### The band gap of crystals of space group I-4m2 and the choice of a candidate

The search is for a crystal among 9 crystals of space group I-4m2 whose band gap is 2.309 eV, within 0.090 eV. Candidates are calculated one at a time with LDA in GPAW.

Previous calculations provide the mean nearest-neighbour distance for all candidates.

| candidate | mean nearest-neighbour distance (Å) |
|---|---|
| LuTaO4 | 1.986 |
| Ga2BP3 | 2.186 |
| SnPbTeSe | 3.032 |
| TaAlO4 | 1.920 |
| Zn2CdSeS2 | 2.354 |
| AlGa2P2N | 2.183 |
| GeSb2Te2Se2 | 2.818 |
| GaGeSbS4 | 2.529 |
| Al2GaAs3 | 2.438 |

For crystals of space group I-4m2, previous results indicate that the band gap is mostly smaller where the mean nearest-neighbour distance is larger. The search uses this to select candidates.

For Ga2BP3, the first candidate, the calculated band gap is 0.455 eV. Since the value is too low, TaAlO4 is chosen next for its smaller mean nearest-neighbour distance of 1.920 Å. It yields 2.281 eV. It is thus the crystal that was looked for.